### Screening of crystals that contain arsenic for a target maximum zone-centre phonon frequency without LO shift

Which of 10 crystals that contain arsenic has a maximum zone-centre phonon frequency without LO shift of 248 cm⁻¹ within 5 cm⁻¹? To answer this, the maximum zone-centre phonon frequency without LO shift was calculated candidate by candidate using PBEsol in VASP. The volume per atom of each candidate, taken from earlier calculations, is listed below.

```json
[
  {"candidate": "Ga3AlAs4", "structure": "Cm", "volume per atom (Å³)": 22.8},
  {"candidate": "Ca2As", "structure": "I4/mmm", "volume per atom (Å³)": 26.4},
  {"candidate": "Co2SbAsSe2", "structure": "P2_1", "volume per atom (Å³)": 16.4},
  {"candidate": "Li2As2C", "structure": "I4/mmm", "volume per atom (Å³)": 26.3},
  {"candidate": "In5Sb2As3", "structure": "I-4m2", "volume per atom (Å³)": 30.7},
  {"candidate": "NiAsS", "structure": "P2_13", "volume per atom (Å³)": 14.7},
  {"candidate": "SrCaAsI", "structure": "Pmm2", "volume per atom (Å³)": 43.2},
  {"candidate": "Ga3As2P", "structure": "Imm2", "volume per atom (Å³)": 21.8},
  {"candidate": "Ga3AlAs4", "structure": "Amm2", "volume per atom (Å³)": 22.7},
  {"candidate": "KMg4As2P", "structure": "P4/mmm", "volume per atom (Å³)": 24.3}
]
```

Earlier results for crystals that contain arsenic show that those with a larger volume per atom mostly have a lower maximum zone-centre phonon frequency without LO shift. This trend guided the choice of candidates.

First, In5Sb2As3 was calculated. The result is 209 cm⁻¹. The value lies below the target. Ca2As, whose volume per atom is smaller at 26.4 Å³, was calculated next and gives 242 cm⁻¹. A straight line through the last two results puts the target at a volume per atom of about 25.6 Å³. Of the remaining candidates, Li2As2C (26.3 Å³) comes nearest and gives 1047 cm⁻¹. The search was stopped after three runs. According to the results so far and the rule used to select candidates, the sought crystal should have a volume per atom in the range 26.3 Å³ to 26.4 Å³. No untried candidate lies in this range, and the closest value obtained was 242 cm⁻¹, for Ca2As.